Among 12 crystals that contain selenium, a band gap of 0.376 eV (tolerance 0.060 eV) is sought. Each candidate is calculated in turn with PBE using GPAW. Geometries were taken from a prior relaxation with LDA.

The mean atomic mass of each candidate is already known and is listed below.

```
candidate            mean atomic mass (u)
Zn4CdSe2S3 (R3m)                    62.81
InBiSeO2 (I4mm)                     86.95
Zn2SnTeSe2 (I4/mmm)                 89.17
Be2Cd2SeS3 (Pmm2)                   52.25
Zn3BeCd4Se8 (Pm)                    80.41
Cd2SnTeSe2 (I4/mmm)                104.85
Al2GaInSe6 (R3)                     71.23
K2TaNbSe6 (P4/mmm)                  82.59
Mg3ZnSe4 (P3m1)                     56.77
Cr2CuAgSe4 (Cm)                     73.91
ScCoTeSe (P3m1)                     77.61
ZrHf2TiSe8 (P-42m)                  93.99
```

In earlier results for crystals that contain selenium, the band gap is mostly smaller when the mean atomic mass is higher. This is used to choose the next candidate.

The search starts with ZrHf2TiSe8, which gives 0.260 eV. Too low. The next choice is Zn2SnTeSe2, whose mean atomic mass is lower at 89.17 u. It yields 0.000 eV. The result for Zn2SnTeSe2 moved away from the target, against the rule of thumb. Mean atomic mass alone does not decide the outcome. The search continues. To bring the value up, K2TaNbSe6 is taken next, with a lower mean atomic mass of 82.59 u. It gives 0.000 eV. The value is below the target, so Cr2CuAgSe4 comes next. Its mean atomic mass, 73.91 u, is lower, and its result is 0.197 eV. Linear estimate: mean atomic mass about 66.02 u. Nearest remaining candidate: Zn4CdSe2S3, at 62.81 u. Result: 1.438 eV. A straight line through the last two results puts the target at a mean atomic mass of about 72.31 u. Of the remaining candidates, Al2GaInSe6 comes nearest, with 71.23 u. It gives 0.390 eV. The target value 0.376 eV is met by this crystal, and the search stops.